Sought is the crystal among 10 films with (100) faces with an ionisation energy of 5.5 eV, within 0.1 eV. The ionisation energy is calculated one candidate at a time with PBE in the unnamed plane-wave code.

The table below lists the band gap of every candidate, as obtained in earlier calculations.

| candidate | crystal structure | film | band gap (eV) |
|---|---|---|---|
| Ga2TeS2(100) | I4_1md | 7.2 Å | 1.998 |
| GaIn4As5(100) | Imm2 | 8.6 Å | 0.839 |
| SnPb4S5(100) | I4/mmm | 8.5 Å | 1.206 |
| B2Te5(100) | I4/m | 8.0 Å | 0.882 |
| In5AsN4(100) | Imm2 | 5.5 Å | 0.448 |
| SiGeO4(100) | Cmmm | 15.3 Å | 2.523 |
| ZnCd2Se2S(100) | I-4m2 | 10.5 Å | 1.365 |
| Si2SO3(100) | – | 8 Å, S at the surface | 0.660 |
| HfO2(100) | P4_2/nmc | 14.4 Å | 3.869 |
| AlGa2P3(100) | Imm2 | 11.7 Å | 1.249 |

Among films with (100) faces, a larger band gap has mostly been found together with a higher ionisation energy in earlier calculations, and the search is guided accordingly.

The first candidate is B2Te5(100), with an ionisation energy of 4.9 eV.

Too low. A larger band gap is chosen next, that of ZnCd2Se2S(100) (1.365 eV), which yields 5.7 eV.

A linear estimate from the last two results places the target near a band gap of 1.244 eV. The closest remaining candidate, AlGa2P3(100) at 1.249 eV, yields 5.5 eV.

This matches 5.5 eV within the tolerance, so the search is concluded with this crystal.